# Target mean nearest-neighbour distance of LiInCl4 (R-3m) and the corresponding pressure

This memo sets out a search for the pressure giving LiInCl4 (R-3m) a mean nearest-neighbour distance of 2.3442 Å within 0.0070 Å, using PBEsol calculations in GPAW 26.7.0. Runs are limited to 0, 2, 4 and 6 GPa, and no intermediate settings are available.

The initial run was made at 0 GPa and gave 2.4731 Å. The value so far is too high. Since pressure usually brings the atoms closer together, the next setting is 4 GPa, on the side this indicates. It gives 2.3996 Å. On a linear estimate the target lies at roughly 7.0 GPa, so the next run was at 6 GPa. It gives 2.3411 Å. The result is within tolerance of the target of 2.3442 Å, and the search closes here.

For reference, all runs are tabulated below in chronological order.

| pressure (GPa) | mean nearest-neighbour distance (Å) |
|---|---|
| 0 | 2.4731 |
| 4 | 2.3996 |
| 6 | 2.3411 |